To find a minimum direct gap of 5.14 eV, within 0.20 eV, among 10 crystals that contain silicon, we evaluate the candidates one at a time with r2SCAN+D4 in VASP 6.6.1.

The following table reports the mean nearest-neighbour distance of each candidate as known from earlier calculations.

\begin{tabular}{lrr}
\hline
candidate & structure & mean nearest-neighbour distance (Å) \\
\hline
SiO2 & P4\_12\_12 & 1.61 \\
SiO2 & I4\_1/amd & 1.76 \\
SiC & wurtzite & 1.88 \\
SiO2 & P6\_222 & 1.61 \\
Si3N4 & P6\_3/m & 1.73 \\
MgSiAs2 & Pna2\_1 & 2.40 \\
SiS2 & P3\_221 & 2.13 \\
SiC & zinc blende & 1.88 \\
Si3N4 & Fd-3m & 1.80 \\
MgSiSb2 & Pna2\_1 & 2.63 \\
\hline
\end{tabular}

The choice follows a trend from earlier results for crystals that contain silicon: those with a larger mean nearest-neighbour distance mostly have a smaller minimum direct gap.

The first candidate is SiS2, and its minimum direct gap is 2.99 eV. That is too low, so the next candidate has a smaller mean nearest-neighbour distance: Si3N4 (Fd-3m), at 1.80 Å. It gives 4.08 eV. To raise the result, the next candidate is SiO2 (P6_222), whose mean nearest-neighbour distance of 1.61 Å is smaller. It gives 6.49 eV. The last two results, joined by a straight line, reach the target at a mean nearest-neighbour distance of about 1.72 Å. Next comes Si3N4 (P6_3/m), the closest left at 1.73 Å, which gives 5.22 eV. This matches the target of 5.14 eV, and the search stops after four runs.